## Exercise: finding a wanted electron affinity among films that contain sulfur

Exercise: search 10 films that contain sulfur for an electron affinity of 3.125 eV. The tolerance is 0.070 eV. We calculate one candidate at a time with HSE06@PBE in GPAW 26.7.0. The geometries used here come from an earlier relaxation with PBE. Before starting, we collect the band gap of each candidate. These results come from earlier calculations and appear in the table below.

| candidate | crystal structure | film | band gap (eV) |
|---|---|---|---|
| Zn2SeS(11-20) | R3m | 3.9 Å | 3.65 |
| Zn6Cd2S7O(11-20) | – | 8 Å, O at the surface | 3.07 |
| ZnHgS2(11-20) | R3m | 6.0 Å | 2.44 |
| Zn2CdSe2S(010) | Cm | 4.1 Å | 3.23 |
| Si4SO7(110) | – | 12 Å, S at the surface | 4.35 |
| ZnS2(001) | Pa-3 | 6.0 Å | 2.50 |
| ZrSO(001) | P2_13 | 8.6 Å | 3.25 |
| SnS2(110) | I-42d | 10.9 Å | 2.55 |
| MgS(001) | rock salt | 10.4 Å | 3.96 |
| NaLiAl2S4(11-20) | P3m1 | 9.6 Å | 3.40 |

Among films that contain sulfur, a larger band gap mostly goes with a smaller electron affinity. This is known from earlier results. It helps us choose the next candidate.

First we take ZnS2(001). Its electron affinity is 3.353 eV.

We are above the target. We therefore move to a larger band gap. The candidate Zn6Cd2S7O(11-20) has 3.07 eV and gives 3.782 eV.

The result for Zn6Cd2S7O(11-20) moved away from the target. This goes against the rule of thumb. Clearly the band gap is not all that counts. We continue the search. We are above the target. We therefore move to a larger band gap. The candidate Zn2SeS(11-20) has 3.65 eV and gives 3.111 eV.

That is close enough to 3.125 eV. This crystal is our answer.